The aim is the biaxial strain in the (0001) plane giving Zn2Cd2HgS5 (R3m) a mean nearest-neighbour distance of 2.4584 Å, within 0.0010 Å, found by PBE calculations in VASP 6.6.1. Values exist only at 0, +1, +2 and +3 %, with no intermediate settings.

Run one, at 0 %, gives 2.4445 Å. With the current value too low, the search moves to +1 %, because stretching a crystal usually moves its atoms apart. This setting gives 2.4517 Å. By a straight line through the two latest runs, the target lies at about +1.9 %, so +2 % is next, giving 2.4588 Å. The result matches the target of 2.4584 Å within the tolerance, so the search ends after three runs.